### Screening crystals of three elements by their band gap

Which of 12 crystals of three elements has a band gap of 0.84 eV, within 0.03 eV? To find out, we calculate the band gap with G0W0@PBEsol in VASP, one candidate at a time. Keep in mind that a different method, rVV10, was used to relax the crystal structures before these calculations were done.

The mean atomic mass is already known for every candidate and is listed in the table below.

```
candidate,structure,mean atomic mass (u)
Ge4Se3S,Pm,69.94
Ga4TeSe3,Pm,80.43
GeSiC2,P-6m2,31.18
Ge2Sb2Te5,P-3m1,114.09
PTeS2,P1,55.67
AlBP2,P-6m2,24.93
Sn2SeS,Pmc2_1,87.11
GeSnSe2,Pmc2_1,87.32
BiTeS2,C2,100.17
GeSnC2,P-6m2,53.84
Ge2SeS,Pmc2_1,64.07
W2Te3Se,P3m1,138.24
```

Our choice was guided by earlier results for crystals of three elements, which show that those with a higher mean atomic mass mostly have a smaller band gap.

The calculation for AlBP2, the first candidate, gives 1.45 eV. This is too high, so we next take a crystal with a higher mean atomic mass: Ge4Se3S, whose mean atomic mass is 69.94 u. It gives 1.34 eV. That lies above the target, so we move to Ge2Sb2Te5, which has a higher mean atomic mass of 114.09 u. The calculation gives 0.51 eV. If the result changes linearly with the mean atomic mass through the last two points, the target lies at about 96.54 u. We therefore take BiTeS2, whose mean atomic mass of 100.17 u is the closest left, and get 0.89 eV. After four runs, the search ends without a match. The results so far and the rule that guided the search indicate that the crystal we want should have a mean atomic mass between 100.17 u and 114.09 u. None of the candidates left untried falls in that range, however. The closest result came from BiTeS2, at 0.89 eV.